### Selecting films with (100) faces that contain bromine by their electron affinity

We sought the crystal among 9 films with (100) faces that contain bromine whose electron affinity is 4.6 eV, within 0.1 eV. The electron affinity was calculated for one candidate at a time with HSE06@PBE in GPAW. Structural relaxation was carried out earlier with a separate method, PBE. For each candidate, the band gap has been calculated previously. The values are collected below.

```
candidate,crystal structure,film,band gap (eV)
BiSb2I2Br(100),P2_1,8.7 Å,1.82
CsLiBr2(100),P4/nmm,7.8 Å,5.18
CsPbBr3(100),I4/mcm,8.3 Å,3.38
Li3AgBrCl3(100),I4mm,10.3 Å,4.18
PbSbBrO2(100),I4mm,3.9 Å,3.52
Ag3BrCl2(100),Immm,8.0 Å,2.56
CsAuBr3(100),I4/mmm,15.9 Å,1.71
SrBr2(100),Pnma,17.3 Å,5.53
Ag2IBr(100),P4/nmm,6.4 Å,1.45
```

Among films with (100) faces that contain bromine, a larger band gap mostly goes with a smaller electron affinity, according to earlier results. We use this to guide the search.

1. BiSb2I2Br(100) was calculated first and gave an electron affinity of 4.0 eV.
2. To raise the result, the next candidate needed a smaller band gap. Ag2IBr(100), with 1.45 eV, gave 4.6 eV.

It is therefore the crystal that was looked for. The search required two runs.